The search is for one of 9 crystals of space group P4/nmm that contain oxygen with a formation energy of -0.62 eV/atom, give or take 0.05 eV/atom. Each candidate is calculated in turn with r2SCAN+rVV10 in VASP.

We can start from earlier results, which give the following values of volume per atom for the candidates.

```
candidate  volume per atom (Å³)
CdPbO2                     16.7
MgGeO2                     15.0
CuO                        11.4
CdCuO2                     12.5
WO3                        13.9
SnO                        17.2
CdSnO2                     15.9
CdGeO2                     14.3
MgPbO2                     17.7
```

Earlier results for crystals of space group P4/nmm that contain oxygen offer a useful guide: those with a larger volume per atom mostly have a lower formation energy.

We start with CdSnO2, which comes out at -1.18 eV/atom. The value lies below the target. A crystal with a smaller volume per atom should help, so WO3 (13.9 Å³) is next, giving -2.27 eV/atom. Contrary to the rule of thumb, WO3 takes us further from the target. The volume per atom is clearly not the whole story, but the search continues. Since the value falls short, we look for a smaller volume per atom and choose CuO, with 11.4 Å³. Its result is -0.59 eV/atom. So this is the crystal we set out to find, and it took three runs to get there.